## Searching crystals of space group R-3m for a given volume per atom

Here the goal is a volume per atom of 13.2 Å³, to within 0.1 Å³, among 11 crystals of space group R-3m. I did the calculations one by one with EAM in LAMMPS 22 Jul 2025. These are the candidates and their mean atomic mass, which I already had.

```
candidate  mean atomic mass (u)
TiMo3                      83.9
Pd2Pt3                    159.6
AgPd                      107.1
Co2Ni4Pt                   78.2
Al2Cu5Pt                   70.8
Co2Cu2Ag                   70.6
Ta6Co7                    115.2
CoPd                       82.7
ReW4                      184.3
Fe3Pd                      68.5
Fe2NiPt                    91.4
```

I chose the next candidate using a trend from earlier results: for crystals of space group R-3m, a higher mean atomic mass mostly means a larger volume per atom.

I started with TiMo3, which gives 16.0 Å³.

This is too high, so a crystal with a lower mean atomic mass is next: Fe3Pd, with 68.5 u. It gives 12.7 Å³.

The straight line through the last two points hits the target around a mean atomic mass of 70.8 u. Al2Cu5Pt is closest among the rest, with 70.8 u, and gives 12.9 Å³.

That is too low. The next candidate has a higher mean atomic mass. It is Co2Ni4Pt, at 78.2 u, and it gives 11.6 Å³.

That result for Co2Ni4Pt goes against the trend, so the mean atomic mass alone doesn't decide it. I continued from this point. To bring the value up, CoPd is chosen for its higher mean atomic mass (82.7 u). Result: 13.2 Å³.

This is the one, and the search ends here.